The biaxial strain in the (10-10) plane at which the density of AlGaInP3 (P3m1) reaches 3.694 g/cm³ within 0.007 g/cm³ is sought. It is determined by GFN1-xTB calculations with tblite 0.8.0. Calculations can be carried out only at -1, 0, +1 and +2 %.

Starting at 0 %, the result is 3.651 g/cm³. It is known that stretching a crystal usually lowers its density. With the current value too low, −1 % was therefore chosen next, and 3.696 g/cm³ was obtained. Since the target is reached within the tolerance, the search is complete. Interpolation between the runs places exactly 3.694 g/cm³ at about −0.96 %.